# Which biaxial strain in the (001) plane gives Ga2AsP (P-4m2) the wanted volume per atom

At which biaxial strain in the (001) plane does the volume per atom of Ga2AsP (P-4m2) reach 22.23 Å³, within 0.03 Å³? We answer this with r2SCAN calculations in GPAW 26.7.0. Our setup supports runs at 0, +0.75, +1.5 and +2.25 % only.

At 0 %, the first calculation yields 21.69 Å³.

The current result is too low, and stretching a crystal usually gives it more volume. The next run therefore uses +1.5 % and yields 22.04 Å³.

From a linear estimate on the last two points, the target lies at about +2.31 %. The run at the nearest setting, +2.25 %, gives 22.22 Å³.

The result matches the target of 22.23 Å³ within the tolerance, and the search stops after three runs.